Target: a band gap of 1.45 eV, within 0.20 eV, for one of 10 crystals that contain oxygen. Calculations are done one at a time with LAK in VASP 6.6.1. The crystal structures were relaxed beforehand with PBEsol.

Already available for all candidates is the mean atomic mass:

| candidate | structure | mean atomic mass (u) |
|---|---|---|
| PtIrO4 | Cmmm | 75.2 |
| GaAgO2 | R-3m | 52.4 |
| CaCrMoO6 | P312 | 31.6 |
| ScBO3 | R-3c | 20.8 |
| MgZnAl4O8 | F-43m | 23.3 |
| LaAlO3 | R-3c | 42.8 |
| TiTeO4 | Cmmm | 39.9 |
| Eu2ZrTiO6 | P4/mmm | 53.9 |
| SrHfTiPbO6 | F-43m | 61.7 |
| KEuHfWO6 | F-43m | 64.9 |

Choice of candidate uses a trend from earlier results: among crystals that contain oxygen, those with a higher mean atomic mass mostly have a smaller band gap. Run 1 is MgZnAl4O8. Result: 5.46 eV. The result is above target. Next comes Eu2ZrTiO6, whose mean atomic mass is higher at 53.9 u, and it gives 0.00 eV. Drawing a straight line through the two latest points gives a mean atomic mass of roughly 45.8 u. LaAlO3, with 42.8 u, is nearest and yields 4.76 eV. By a straight-line estimate the target lies at a mean atomic mass of about 50.5 u. Next is GaAgO2 (52.4 u), the closest left: 1.35 eV. Match found. The search ends with this crystal.